Which of 13 crystals of two elements has a mean nearest-neighbour distance of 3.273 Å, within 0.030 Å? Runs with PBEsol in Quantum ESPRESSO test one candidate at a time. The mean atomic mass is already known for each candidate:

```json
[
  {"candidate": "YSn3 (Cu3Au type)", "mean atomic mass (u)": 111.26},
  {"candidate": "ZrSe2 (P4_2/nmc)", "mean atomic mass (u)": 83.06},
  {"candidate": "Ni7W (Fm-3m)", "mean atomic mass (u)": 74.34},
  {"candidate": "FeSi (zinc blende)", "mean atomic mass (u)": 41.97},
  {"candidate": "Nb2Ge (CdI2 type)", "mean atomic mass (u)": 86.15},
  {"candidate": "La2O3 (R-3)", "mean atomic mass (u)": 65.16},
  {"candidate": "Al3Ru (P-6m2)", "mean atomic mass (u)": 45.50},
  {"candidate": "Rb2O (antifluorite)", "mean atomic mass (u)": 62.31},
  {"candidate": "In2Cu (I4/mcm)", "mean atomic mass (u)": 97.73},
  {"candidate": "SiO2 (R32)", "mean atomic mass (u)": 20.03},
  {"candidate": "Ni3Pb (Cu3Au type)", "mean atomic mass (u)": 95.82},
  {"candidate": "Pb9C (I-4)", "mean atomic mass (u)": 187.68},
  {"candidate": "MnFe (CsCl type)", "mean atomic mass (u)": 55.39}
]
```

The choice uses a trend seen before in crystals of two elements. Crystals of this kind with a higher mean atomic mass mostly have a larger mean nearest-neighbour distance. Start with Al3Ru. The run gives 2.604 Å. This is too low. The next choice is YSn3, whose mean atomic mass is higher, at 111.26 u. It gives 3.280 Å. It meets the target of 3.273 Å within the tolerance. The search stops after two runs.